**Searching point defects in crystals that contain tin for a target maximum gap near the Fermi level**

Question: which of 9 point defects in crystals that contain tin has a maximum gap near the Fermi level of 0.94 eV, within 0.03 eV? The maximum gap near the Fermi level is calculated one candidate at a time with r2SCAN in GPAW 26.7.0. The candidates and their changes in volume per atom, as found in earlier calculations, are as follows.

| candidate | crystal structure | defect | change in volume (%) |
|---|---|---|---|
| ZnSnAs2 | I-42d | 25% S | -1.479 |
| GeSnO4 | P-42_1m | In-doped, cell of 24 atoms | 1.460 |
| CdCu2SnS4 | I-42m | Bi-doped, cell of 32 atoms | 1.619 |
| Rb2Sn2O3 | R-3m | 25% Bi | -1.187 |
| Si7Sn | Amm2 | Al-doped, cell of 32 atoms | -1.123 |
| SiGe2Sn | P-4m2 | 25% Ga | -2.612 |
| Ge3Sn3N8 | C2 | Al-doped, cell of 28 atoms | 0.395 |
| SiSn | zinc blende | Ga-doped, cell of 32 atoms | -1.359 |
| GeSn3O8 | Immm | Cl-doped, cell of 24 atoms | 7.959 |

The choice of candidates follows a trend seen earlier for point defects in crystals that contain tin. Those with a larger change in volume per atom mostly have a larger maximum gap near the Fermi level.

Starting with In-doped GeSnO4: 1.96 eV.

To bring the value down, SiGe2Sn with 25% Ga is chosen for its smaller change in volume per atom (-2.612 %). Result: 0.34 eV.

Drawing a straight line through the last two results gives about -1.104 % for the change in volume per atom. Of those left, Al-doped Si7Sn (-1.123 %) is nearest: 0.24 eV.

The rule of thumb fails for Al-doped Si7Sn: its result moved away from the target. So change in volume per atom is not the only factor. The search goes on. To bring the value up, Al-doped Ge3Sn3N8 is chosen for its larger change in volume per atom (0.395 %). Result: 0.93 eV.

This crystal meets the target within the tolerance. The search stops here.